### Finding the biaxial strain in the (001) plane that gives Ru3WO8 (Pmmm) a chosen mean nearest-neighbour distance

Our target is a mean nearest-neighbour distance of 1.961 Å for Ru3WO8 (Pmmm), with a tolerance of 0.001 Å. The setting we vary is the biaxial strain in the (001) plane, and each run uses PET-MAD-S 1.6 in UPET. In this workflow the setting can take the values -0.5, 0, +0.5 and +1 % and nothing in between.

The first run, at 0 %, gives 1.950 Å. So far the result is too low, and stretching a crystal usually moves its atoms apart. The search therefore moves to +0.5 %, on the side that corrects this, and obtains 1.955 Å. Drawing a straight line through the last two results, we expect the target near +1.10 %. We run the closest available setting, +1 %, and get 1.961 Å. The result is within the tolerance, which ends the search.